### Crystals of three elements and their minimum direct gaps: finding the one we needed

Among 16 crystals of three elements, we looked for a crystal whose minimum direct gap came to 1.36 eV, to within 0.10 eV, running WC in GPAW for one candidate at a time. The geometries came from an earlier relaxation with PBE. This was the mean atomic mass we already knew for each candidate:

```
candidate,structure,mean atomic mass (u)
PbSb2O6,P-31m,60.75
Zn2P2O7,C2/m,27.70
ZnGeCl6,R-3,43.84
MgZn3O4,Amm2,35.56
Ag2Si2O5,P2,39.10
MgMn2O4,Cmcm,28.31
Al3InO6,Cm,29.18
SiGeO4,P2/c,27.45
Li2Si2O5,Ccc2,16.67
Zr3GeO8,Immm,39.52
HfGeO4,Cmmm,52.52
ZrHfO4,Pc,55.62
Pb4Te3Se,P3m1,161.32
HfSiC2,P6_3mc,57.65
NbBiO4,P-4m2,60.98
Si2SnO6,C222,30.10
```

Among crystals of three elements, earlier results showed a higher mean atomic mass mostly going with a smaller minimum direct gap, and that guided which candidate we picked.

The first candidate was Li2Si2O5, and its minimum direct gap came out as 5.42 eV.

It was too high, so we went for a crystal with a higher mean atomic mass. That was Pb4Te3Se, at 161.32 u, and it came out at 0.93 eV.

It was too low, so we went for a crystal with a lower mean atomic mass. That was NbBiO4, at 60.98 u, and it came out at 0.85 eV.

Against the rule, NbBiO4 ended up further from the target, a reminder that mean atomic mass was not everything. We carried on. With the result below the target, we chose HfGeO4, which had a lower mean atomic mass at 52.52 u, and got 1.39 eV.

That result met the target, and we were done after four runs.